Identifying a crystal with a target ionisation energy among films with (11-20) faces

We sought, among 9 films with (11-20) faces, a crystal with an ionisation energy of 5.9 eV to within 0.1 eV. Candidates were calculated one after another with r2SCAN+D3(BJ)-ATM using the unnamed plane-wave code. The crystal structures had previously been relaxed with PBE. For each candidate, the band gap is already available from earlier calculations and is given in the table below.

| candidate | crystal structure | film | band gap (eV) |
|---|---|---|---|
| CsKPtBr3Cl3(11-20) | R3m | 15.0 Å | 1.9 |
| AlIn4Sb3N2(11-20) | R3m | 4.1 Å | 1.4 |
| AlInAs2(11-20) | R3m | 4.2 Å | 2.1 |
| Zn2Hg3Te3Se2(11-20) | R3m | 8.9 Å | 1.2 |
| Ga5As4P(11-20) | R3m | 8.1 Å | 1.4 |
| Ge3Sn(11-20) | R3m | 8.5 Å, H-capped | 0.9 |
| Al2Ga3AsP4(11-20) | R3m | 3.9 Å | 2.3 |
| ZnHg2SeS2(11-20) | P3m1 | 8.3 Å | 1.3 |
| MgZn3Se2S2(11-20) | P3m1 | 8.0 Å | 2.8 |

Earlier results for films with (11-20) faces show that those with a larger band gap mostly have a higher ionisation energy. This trend was used to guide the choice among the candidates.

The search started with AlIn4Sb3N2(11-20), whose ionisation energy comes out as 5.2 eV. To raise the result, we selected a crystal with a larger band gap: AlInAs2(11-20), at 2.1 eV. Its calculation yields 5.6 eV. A straight line through the two most recent results meets the target at a band gap near 2.6 eV. The nearest remaining candidate, MgZn3Se2S2(11-20) with 2.8 eV, gives 6.3 eV. Fitting a straight line to the last two points, the target corresponds to a band gap near 2.4 eV. Al2Ga3AsP4(11-20), at 2.3 eV, is the nearest candidate left and yields 5.9 eV. As this value matches the target within the tolerance, the search ends with this crystal, after four runs in total.